How the biaxial strain in the (110) plane can bring Cu2ZnSnS4 (I-42m) to a wanted density

At which biaxial strain in the (110) plane does the density of Cu2ZnSnS4 (I-42m) come to 4.61 g/cm³, within 0.01 g/cm³? This question is answered here with PBEsol calculations in VASP 6.6.1. Only the settings 0, +0.75, +1.5 and +2.25 % were available for the runs.

At 0 %, the first calculation gives 4.69 g/cm³. It is known that stretching a crystal usually lowers its density. As the current value was too high, this pointed towards +1.5 %, and that run returned 4.61 g/cm³. This value is sufficiently close to the target, and so no further runs were needed.